Target: a volume per atom of 13.291 Å³ ± 0.010 Å³ for ZrTiO4 (I-4m2). The setting varied is biaxial strain in the (001) plane, and each run is a PBE calculation in VASP. The available settings are limited to -1.6, -0.8, 0, +0.8 and +1.6 %.

Starting at 0 %, the value obtained is 13.137 Å³. It is known that stretching a crystal usually gives it more volume. As the value at this point was too low, +0.8 % was chosen next and returned 13.212 Å³. On a straight-line estimate the target falls at about +1.64 %, so the next run is at the nearest setting, +1.6 %. It gives 13.291 Å³. This is within the tolerance of the target, so the search ends here.

For reference, the runs are summarised below in the order in which they were performed.

| strain (%) | volume per atom (Å³) |
|---|---|
| 0 | 13.137 |
| 0.8 | 13.212 |
| 1.6 | 13.291 |